# Crystals of space group I-4 that contain tellurium: selection by elastic constant C44

Task: find which of 9 crystals of space group I-4 that contain tellurium has an elastic constant C44 of 23.8 GPa, within 0.4 GPa. The elastic constant C44 is calculated for one candidate at a time with PET-OMat-S in UPET. Earlier calculations give the following values of mean nearest-neighbour distance for the candidates.

```
candidate	mean nearest-neighbour distance (Å)
MgCu2GeTe4	2.63
CoAg2SiTe4	2.63
MnGaCu2Te4	2.61
Mg4HgTe5	2.83
LiIn2AgTe4	2.80
MgAg2SiTe4	2.66
NaAl2AgTe4	2.72
BeCu2GeTe4	2.52
Zn2CdHgTe4	2.73
```

Guiding rule, from earlier results for crystals of space group I-4 that contain tellurium: the mean nearest-neighbour distance and the elastic constant C44 mostly move in opposite directions, so a larger mean nearest-neighbour distance points to a lower elastic constant C44.

The search begins with Mg4HgTe5, for which the result is 14.9 GPa. Too low. Moving to a smaller mean nearest-neighbour distance, Zn2CdHgTe4 (2.73 Å) is calculated and yields 23.8 GPa. This is the crystal that was looked for, and the search ends.